**The volume per atom of InP (zinc blende) as a function of biaxial strain in the (110) plane**

Using VASP 6.6.1 with PBEsol, we search for the biaxial strain in the (110) plane giving InP (zinc blende) a volume per atom of 25.055 Å³, within 0.070 Å³. The available settings are -2, -1, 0, +1 and +2 %, and runs are limited to these.

At 0 %, the first result is 25.399 Å³.

Next comes -1 %, chosen because stretching a crystal usually gives it more volume and the value so far is too high. This run gives 25.077 Å³.

This lies within the tolerance of the target, so the search ends after two runs.